At which thickness of a film with (10-10) faces does the mean nearest-neighbour distance of Sc2InN3 (P-3m1) reach 2.1247 Å, within 0.0060 Å? Calculations with r2SCAN in the unnamed plane-wave code answer this. Only the settings 5.6, 8.4, 11.2 and 14 Å are available for a run, and the search stays within them.

Starting at 5.6 Å, we find 2.0337 Å. The search starts at the end of the available range, but the value there is too low. As a result, every remaining candidate lies on one side, and 11.2 Å comes next. It yields 2.1257 Å. The search ends here, since the result matches 2.1247 Å within the tolerance.